The question was which of 13 crystals of space group Pm has a density of 4.98 g/cm³, within 0.30 g/cm³. The density had to be calculated with AM05 in SIESTA for one candidate at a time.

The known values of mean atomic mass for the candidates are these:

```
candidate      mean atomic mass (u)
Pd3PtSi2Ge2                    89.5
Tl2GeSnCl6                     81.3
MgZn5Cd2O8                     44.0
Ti3NiSi4                       39.3
Cs2GeSnCl6                     67.0
Ta2W3C2N3                      97.9
Mg2ZnCdO4                      36.3
Al2Ga5InSb2P6                  59.2
SiGe2Sn3N8                     45.8
Nb2W3C2N3                      80.3
CoNi3SiGe3                     60.1
V2W3C2N3                       71.9
HfTa2NbV2C4                    78.3
```

To choose the next candidate, I relied on earlier results for crystals of space group Pm: those with a higher mean atomic mass mostly show a higher density.

I began with V2W3C2N3, whose density came out as 12.53 g/cm³. The result being too high, the next candidate was Ti3NiSi4, which has a lower mean atomic mass (39.3 u). It gave 4.79 g/cm³. That result identifies the crystal I was looking for, and no further candidates were examined.